The task is to find the biaxial strain in the (0001) plane at which SiC (R3m) has a strain normal to the plane of -0.9 %, to within 0.1 %. The calculations use MEAM in LAMMPS. Only the following settings are available for runs: -2.4, -1.2, +1.2 and +2.4 %.

Starting at +1.2 %, we find -0.5 %.

At this stage the value is too high. Physics helps with the next step: a crystal that is stretched in a plane usually gets thinner across it. We therefore choose +2.4 %, which gives -0.9 %. That is within the tolerance, and the search is complete.